Finding the pressure that gives Pr2MgSnO6 (P4/mmm) a chosen density

We want to find the pressure at which Pr2MgSnO6 (P4/mmm) has a density of 6.80 g/cm³, give or take 0.02 g/cm³. To find it, we run PET-OMat-S calculations in UPET. The available settings are limited to 0, 2.5, 5 and 10 GPa.

Our first try is at 0 GPa, which gives 6.68 g/cm³. Our current value is too low, and pressure raises the density. The search therefore moves to 5 GPa, which gives 6.89 g/cm³. A linear estimate from the last two runs points to about 2.9 GPa. The nearest setting we can use is 2.5 GPa, and it gives 6.79 g/cm³. That does it: 2.5 GPa gives 6.79 g/cm³, close enough to the target of 6.80 g/cm³. In all, we made three runs.